### Density among crystals that contain phosphorus

Search among 12 crystals that contain phosphorus for a density of 3.0 g/cm³, within 0.1 g/cm³. Each density is calculated separately, with revTPSS in VASP 6.6.1.

Candidates and their known mean atomic mass:

```json
[
  {"candidate": "Ag3P", "structure": "ReO3 type", "mean atomic mass (u)": 88.6},
  {"candidate": "Al2In2SbAsP2", "structure": "Pm", "mean atomic mass (u)": 67.8},
  {"candidate": "K4ZnP2", "structure": "R-3m", "mean atomic mass (u)": 40.5},
  {"candidate": "Ca3PCl3", "structure": "Pm-3m", "mean atomic mass (u)": 36.8},
  {"candidate": "Al2SbP", "structure": "R3m", "mean atomic mass (u)": 51.7},
  {"candidate": "GaIn2P3", "structure": "P3m1", "mean atomic mass (u)": 65.4},
  {"candidate": "In4As3P", "structure": "P-43m", "mean atomic mass (u)": 89.4},
  {"candidate": "Ca3Ag3As2P", "structure": "P-62m", "mean atomic mass (u)": 69.4},
  {"candidate": "Na3P", "structure": "ReO3 type", "mean atomic mass (u)": 25.0},
  {"candidate": "SnP2", "structure": "Pa-3", "mean atomic mass (u)": 60.2},
  {"candidate": "Al2AsP", "structure": "R3m", "mean atomic mass (u)": 40.0},
  {"candidate": "AlIn4SbAs5P", "structure": "Cm", "mean atomic mass (u)": 84.5}
]
```

The choice rests on earlier results for crystals that contain phosphorus. In these, the mean atomic mass and the density mostly rise together.

1. For Al2SbP, the first candidate, the calculation gives 3.5 g/cm³.
2. The last result is too high. So a crystal with a lower mean atomic mass is next: Al2AsP, with 40.0 u. It gives 3.1 g/cm³.

This crystal matches the target 3.0 g/cm³. The search stops after two runs.